We look for the strain along [0001] under uniaxial stress at which the density of ZrHf3CN3 (R3m) reaches 12.234 g/cm³ within 0.006 g/cm³, and answer this with LDA calculations in SIESTA 5.4.2. Only the settings -1, -0.5, 0, +0.5 and +1 % are open to calculation.

Our first run uses +1 % and returns 12.202 g/cm³.

The value so far is too low. Since stretching a crystal usually lowers its density, the next run moves to +0.5 %, which gives 12.230 g/cm³.

The value falls within the tolerance, and the search concludes here.